Among 8 crystals of space group Pa-3, one with a band gap of 1.076 eV, within 0.100 eV, is to be found. Candidates are calculated one at a time with LDA in SIESTA. A separate r2SCAN relaxation preceded these calculations.

Listed below is the mean atomic mass of each candidate, known beforehand.

| candidate | mean atomic mass (u) |
|---|---|
| BaO2 | 56 |
| PbO2 | 80 |
| SnO2 | 50 |
| CdO2 | 48 |
| CuS2 | 43 |
| MgO2 | 19 |
| SiO2 | 20 |
| ZnO2 | 32 |

The choice was guided by earlier results for crystals of space group Pa-3: where the mean atomic mass is higher, the band gap is mostly smaller.

The first candidate is ZnO2, with a band gap of 2.210 eV.

Above target, so the next candidate has a higher mean atomic mass: CdO2 at 48 u, giving 1.186 eV.

A straight line through the last two results puts the target at a mean atomic mass of about 50 u. Of those left, SnO2 comes nearest (50 u) and gives 0.682 eV.

Result of the search: no match. The mean atomic mass of the wanted crystal is bounded by the results so far and by the search rule to the range from 48 u to 50 u. The untried candidates include no crystal in this range. The closest value, 1.186 eV, was obtained for CdO2.